## Search among crystals of space group Amm2 that contain selenium for a target band gap

Among 9 crystals of space group Amm2 that contain selenium, a band gap of 0.56 eV (tolerance 0.05 eV) is sought. Each candidate is calculated in turn with r2SCAN using GPAW. The structures used here come from an earlier relaxation with PBEsol.

For all candidates, the mean atomic mass is known beforehand:

```
candidate   mean atomic mass (u)
KLuHf2Se6                  104.5
MgZnCd2Se4                  78.8
Zn4Te3Se                    90.4
Mg3ZnSe3S                   50.9
Sn6SeS5                     79.3
KYHf2Se6                    95.9
Mg3ZnSeS3                   39.2
Zn4SeS3                     54.6
Zn4Te2SeS                   78.5
```

In earlier results for crystals of space group Amm2 that contain selenium, the band gap is mostly smaller when the mean atomic mass is higher. This is used to choose the next candidate.

Run 1 is KLuHf2Se6. Its band gap is 0.48 eV. Since the value is below the target, a candidate with a lower mean atomic mass follows: KYHf2Se6, at 95.9 u. Result: 0.53 eV. This is the crystal that was looked for, after two runs.